Which of these 15 crystals that contain sulfur has a Young's modulus of 34.0 GPa, within 3.0 GPa? We calculate the Young's modulus with PET-MAD-S 1.6+D3(BJ) in UPET 0.3.1, one candidate at a time. For each candidate, the formation energy is known from previous calculations. We list these values first.

```
candidate      structure  formation energy (eV/atom)
Hg4Se3S               Pm                      -0.248
BiSbTeS2            P2/m                      -0.282
AlPSe2S2             P-4                      -0.623
Zn3CdSeS3           P3m1                      -0.941
LiSbS2             P-3m1                      -0.799
Mo2TeSe2S            R3m                      -0.687
Zr3SnSe6S2            Pm                      -1.339
Cu2WSe2S2           Fmm2                      -0.470
Be3HgSe2S2          Pmm2                      -0.835
Al4Cu4TeSe3S4         P1                      -0.814
Bi2Sb2Te2SeS3         Pm                      -0.284
Hf3Se2S4            P3m1                      -1.781
Cd6TeSe2S3            Cm                      -0.747
Cd4Te2SeS           Pmm2                      -0.645
WMoSe2S2           P-6m2                      -0.871
```

Earlier results for crystals that contain sulfur show that those with a higher formation energy mostly have a lower Young's modulus. We use this to guide the choice.

For LiSbS2, our first candidate, the calculation gives 70.8 GPa. Since we are above the target, we move to a higher formation energy. The candidate is Hg4Se3S (-0.248 eV/atom), and it gives 34.9 GPa. This crystal meets the target of 34.0 GPa within the tolerance, so it is the one we were looking for. The search took two runs.